### The in-plane stress of Ge4SnTe2Se3 (I4mm) as a function of biaxial strain in the (110) plane

Calculations with PBEsol, run in VASP 6.6.1, were set up to find the biaxial strain in the (110) plane at which the in-plane stress of Ge4SnTe2Se3 (I4mm) reached 2.5 GPa, give or take 0.3 GPa. Only a fixed set of settings was available for the simulations: -2, -1, +1 and +2 %.

The initial run was made at −2 % and gave −3.0 GPa. With the current value too low, the search drew on a basic fact: more stretching needs more tensile stress. Following it, the next run was made at +1 % and gave 1.2 GPa. A linear estimate from the last two runs put the target near +1.9 %, so the run was made at +2 %, the closest setting available. It gave 2.3 GPa. This settled it: +2 % gave 2.3 GPa, meeting the target of 2.5 GPa after three runs.